**Screening crystals with the half-Heusler structure for a target Young's modulus**

Among 11 crystals with the half-Heusler structure, the search looks for a Young's modulus of 122.88 GPa, within 7.00 GPa. Each candidate is calculated in turn with PBEsol in the unnamed plane-wave code.

For each candidate, the formation energy from earlier calculations is as follows.

| candidate | formation energy (eV/atom) |
|---|---|
| ZrPtGe | -1.0341 |
| VPtSi | -0.3737 |
| HfRhBi | -0.6558 |
| NiMoSi | -0.0088 |
| AlGaAu | -0.3490 |
| HfNF | -2.3798 |
| VNiSi | -0.3643 |
| TaIrGe | -0.5936 |
| LiMgBi | -0.2861 |
| NbRuSi | -0.3266 |
| InAgAu | -0.0594 |

Earlier results show a pattern for crystals with the half-Heusler structure. Those with a higher formation energy mostly have a lower Young's modulus, which guides the next pick.

The first candidate is TaIrGe. Its Young's modulus comes out at 217.22 GPa.

Above the target. A higher formation energy is tried with NiMoSi (-0.0088 eV/atom), which gives 126.76 GPa.

This is the crystal that was sought, and the search ends.